This section follows a search through 11 crystals of space group Pm for a mean nearest-neighbour distance of 2.4964 Å, with a tolerance of 0.0300 Å, where each candidate was calculated in turn with PBEsol in the unnamed code. Each candidate's mean atomic mass, available before the search, appears in the table below.

```
candidate    mean atomic mass (u)
Cu5Au3Sn8                   116.1
Ba2VSbO6                     54.3
Al5In3N8                     37.0
CoAg2Sn                      98.3
Co2PdIrSi4                   66.1
PdPtSi                      109.9
CdCu3O4                      45.9
Nb3CoNi4Si4                  57.1
Fe2Te3Se                     95.6
CoNiCu4Ag2                   73.4
Ge3Sn3N8                     49.0
```

For crystals of space group Pm, previous results indicate that the mean nearest-neighbour distance is mostly larger when the mean atomic mass is higher, and the search made use of this.

1. The first calculation, for Co2PdIrSi4, gives a mean nearest-neighbour distance of 2.3085 Å.
2. The value is too low, which points to a crystal with a higher mean atomic mass, and CoNiCu4Ag2, whose mean atomic mass is 73.4 u, yields 2.5143 Å.

This is the crystal that was sought, and the search ends here.